### Finding the biaxial strain in the (001) plane that gives Pb2SeS (P4/mmm) its wanted minimum direct gap

This search targets a minimum direct gap of 0.61 eV, within 0.02 eV, for Pb2SeS (P4/mmm). The variable is the biaxial strain in the (001) plane, and SCAN calculations in GPAW 26.7.0 supply each value. Only the settings -2.4, -1.2, 0, +1.2 and +2.4 % enter the calculations, so the answer must come from among them.

At 0 %, the first calculation yields 0.44 eV.

This is too low, and a single run does not show which way to go, so a second run follows at +1.2 %. It gives 0.53 eV.

A linear estimate places the target at about +2.3 %. Taking the nearest available setting, +2.4 %, we obtain 0.60 eV.

This meets the target of 0.61 eV within the tolerance, so no further runs are needed.